Among 10 crystals of space group P-43m that contain nitrogen, I looked for one with a band gap of 1.4 eV, within 0.1 eV. I calculated the band gap with SCAN in VASP 6.6.1, one candidate at a time.

From earlier calculations I already have the volume per atom of every candidate. They are listed here:

| candidate | volume per atom (Å³) |
|---|---|
| ScIn3N4 | 15.26 |
| AlB3N4 | 6.95 |
| Ga4As3N | 19.43 |
| B4PN3 | 7.30 |
| Ga4SbN3 | 15.11 |
| B4P3N | 10.07 |
| In4AsN3 | 18.25 |
| Ga4AsN3 | 13.81 |
| Sc3InN4 | 14.70 |
| ScB3N4 | 7.80 |

For crystals of space group P-43m that contain nitrogen, the earlier data suggest a pattern: the volume per atom and the band gap mostly move in opposite directions. So when I needed a smaller band gap, I looked at candidates with a larger volume per atom.

The first candidate was Ga4As3N. Its band gap came out as 0.0 eV.

Too low. I picked ScIn3N4 next, with a smaller volume per atom of 15.26 Å³, and obtained 1.4 eV.

Since this result is within the tolerance, I stopped here. This is the crystal the search was for.